**Which of the films with (100) faces reaches the wanted minimum direct gap**

Using the unnamed code with r2SCAN+D3(BJ), the workflow calculates the minimum direct gap of 12 films with (100) faces one by one until it finds a value of 4.4 eV, within 0.1 eV. Each candidate's mean nearest-neighbour distance has been calculated before, and the table below summarizes these results.

| candidate | crystal structure | film | mean nearest-neighbour distance (Å) |
|---|---|---|---|
| Zn2GeSnAs4(100) | I-4 | 5.7 Å | 2.4299 |
| ZnCd2Se2S(100) | I-4m2 | 8.4 Å | 2.4533 |
| NaScZn4N4(100) | P2/m | 17.3 Å | 2.0551 |
| ThGeO4(100) | I4_1/amd | 10.9 Å | 1.8468 |
| MgZnHgTe3(100) | Imm2 | 11.2 Å | 2.6946 |
| SrCaO4(100) | I422 | 12.1 Å | 1.8222 |
| SiO2(100) | rutile | 8.4 Å | 1.7248 |
| MgZn2Te3(100) | Imm2 | 10.9 Å | 2.6289 |
| V2O5(100) | Pmmn | 7.1 Å | 1.6619 |
| La4S3N2(100) | Pnnm | 6.8 Å | 2.5149 |
| HfO2(100) | P4_2/nmc | 8.9 Å | 2.0495 |
| LaSbO4(100) | Pbcn | 8.1 Å | 2.0144 |

Among films with (100) faces, earlier results show that those with a larger mean nearest-neighbour distance mostly have a smaller minimum direct gap. This guides the choice of the next candidate. The first candidate is MgZnHgTe3(100), whose minimum direct gap comes out as 1.6 eV. Since the result lies below the target, a crystal with a smaller mean nearest-neighbour distance is taken next: LaSbO4(100), at 2.0144 Å, which gives 3.2 eV. This is too low, so the next candidate should have a smaller mean nearest-neighbour distance. The choice is SiO2(100), whose mean nearest-neighbour distance is 1.7248 Å, and it gives 5.7 eV. A straight line through the last two results puts the target at a mean nearest-neighbour distance of about 1.8754 Å. Of the remaining candidates, ThGeO4(100) comes closest with 1.8468 Å, and it gives 4.4 eV. With this value the crystal meets the requirement, and no further candidates need to be calculated.